For PdPtSi2 (Pmn2_1), the share of Si replaced by Sb was sought at which the lattice parameter c equals 6.215 Å, within 0.010 Å. The answer was obtained from SevenNet-l3i5 calculations in SevenNet. Runs can only be carried out at the following settings: 0, 6.25, 12.5 and 25 %.

A value of 6.325 Å was obtained from the first run, at 25 %. Since the first run already used an extreme setting and its value came out too high, the search could only continue in one direction. The next run was made at 12.5 %, which gave 6.213 Å. This lies within the tolerance, and the search was stopped after two runs.